Using PET-OMat-S in UPET, we calculate the elastic constant C33 of 11 crystals that contain manganese one by one until a value of 114.6 GPa, within 10.0 GPa, turns up. We start from the volume per atom of each candidate, known from earlier calculations:

```json
[
  {"candidate": "SrMnBiAs (I4/mmm)", "volume per atom (Å³)": 27.08},
  {"candidate": "Mg2MnNi4RhC2 (I4/mmm)", "volume per atom (Å³)": 11.50},
  {"candidate": "Mn2GaCoN (P4/mmm)", "volume per atom (Å³)": 10.75},
  {"candidate": "Sc2MnSiN4 (P-6m2)", "volume per atom (Å³)": 11.60},
  {"candidate": "MnPtGe (P6_3/mmc)", "volume per atom (Å³)": 15.39},
  {"candidate": "MnCrSeS (P3m1)", "volume per atom (Å³)": 16.64},
  {"candidate": "MnCo2RuSi2 (P-3m1)", "volume per atom (Å³)": 11.73},
  {"candidate": "Mn5Mo3 (P4/mmm)", "volume per atom (Å³)": 13.05},
  {"candidate": "Mn3Fe5Pt2 (R-3m)", "volume per atom (Å³)": 12.21},
  {"candidate": "SrMn2Si2 (P4mm)", "volume per atom (Å³)": 22.76},
  {"candidate": "Mn3Fe13 (P4/mmm)", "volume per atom (Å³)": 11.25}
]
```

Earlier results for crystals that contain manganese point to a trend. A larger volume per atom mostly comes with a lower elastic constant C33, so we pick candidates accordingly.

The calculation for MnCrSeS, our first candidate, gives an elastic constant C33 of 80.5 GPa. That's too low, so next is a crystal with a smaller volume per atom: Mn5Mo3, at 13.05 Å³. It gives 261.2 GPa. A linear estimate based on the last two results gives a volume per atom of about 15.96 Å³. The closest remaining candidate, MnPtGe with 15.39 Å³, gives 110.4 GPa. This is the crystal we were looking for, so the search ends here.